**Tuning the volume per atom of ZrHfNb2O8 (P2/m) by strain along [010] under uniaxial stress**

The goal is a volume per atom of 10.35 Å³ for ZrHfNb2O8 (P2/m), within 0.01 Å³. We vary the strain along [010] under uniaxial stress and calculate with PET-OMAD-S in UPET 0.3.1. Calculations are available only at -1.5, 0, +1.5 and +3 %.

Run one uses 0 % and gives 10.39 Å³.

Because stretching a crystal usually gives it more volume, a result that is too high points to −1.5 %. That setting gives 10.35 Å³.

This is within the tolerance of the target, so the search stops.